This search covers 8 crystals that contain ruthenium. We seek a longitudinal speed of sound of 5.691 km/s within 0.020 km/s. Each candidate is calculated in turn with PBEsol in Quantum ESPRESSO.

For each candidate, the known mean atomic mass is given below.

```
candidate,structure,mean atomic mass (u)
Ti2AlRu,P4/mmm,55.9
VRuSi,half-Heusler,60.0
CoRuSi2,P4/mmm,54.0
RuWMo2,Heusler,119.2
V2RuW,Heusler,96.7
PtRu,P4/mmm,148.1
TaGaRu2,Heusler,113.2
Sc3TiRu4,Im-3m,73.4
```

Among crystals that contain ruthenium, those with a higher mean atomic mass mostly have a lower longitudinal speed of sound, according to earlier results. The search uses this trend.

We start with V2RuW. It gives 6.120 km/s.

This is too high, so a crystal with a higher mean atomic mass is next: PtRu, with 148.1 u. It gives 5.604 km/s.

Below the target, the search moves to a lower mean atomic mass and takes RuWMo2 (119.2 u). This gives 5.703 km/s.

This is the crystal sought. In total, three runs were made.